Calculations at the SevenNet-l3i5 level with SevenNet were used to find the biaxial strain in the (10-10) plane for which the density of Cu (hcp) equals 8.84 g/cm³ to within 0.01 g/cm³. The search is limited to the values 0, +0.75, +1.5 and +2.25 %, at which calculations can be performed.

The first calculation, performed at 0 %, yielded 8.95 g/cm³. The value obtained so far was too high. Since stretching a crystal usually lowers its density, the search moved to +1.5 %, which gave 8.84 g/cm³. With this value, the target is reproduced within the tolerance, and the search was terminated.